Tuning the volume per atom of GaIn4Sb3As2 (Cm) by biaxial strain in the (100) plane

The question addressed here is what biaxial strain in the (100) plane gives GaIn4Sb3As2 (Cm) a volume per atom of 30.79 Å³, allowing a deviation of 0.05 Å³. It is answered by calculations with PET-OMAD-S in UPET. Runs can be carried out at -0.75, 0, +0.75 and +1.5 % and at no other settings.

At 0 %, the initial calculation yields 30.69 Å³. The result up to this point is too low. Given that stretching a crystal usually gives it more volume, the setting +1.5 % is taken next, and it gives 31.24 Å³. The results at 0 % and +1.5 % lie on either side of the target. A calculation at the intermediate setting +0.75 % yields 30.96 Å³. The target of 30.79 Å³ lies between the results for 0 % and +0.75 %, which are neighbouring settings, but neither result falls within the tolerance. The closer of the two is 0 %, with 30.69 Å³. Linear interpolation between the two results places the target at about +0.28 %.